For SiO2 (P6_222), the task is to find the strain along [0001] under uniaxial stress at which the minimum direct gap comes to 6.33 eV, give or take 0.01 eV. The runs were done with r2SCAN in Quantum ESPRESSO. The crystal structures themselves had been relaxed beforehand with a different method, PBE. Since the calculations can only be done at -2.25, -1.5, -0.75 and 0 %, the question really comes down to which of these settings gets closest.

A first run at −0.75 % gives 6.30 eV. Too low so far. To see which way the value moves, a second run was made at −1.5 %, with the result 6.34 eV. Since this is within the tolerance, the search is finished, with two runs in total. By interpolation between the runs, the setting for exactly 6.33 eV is about −1.313 %.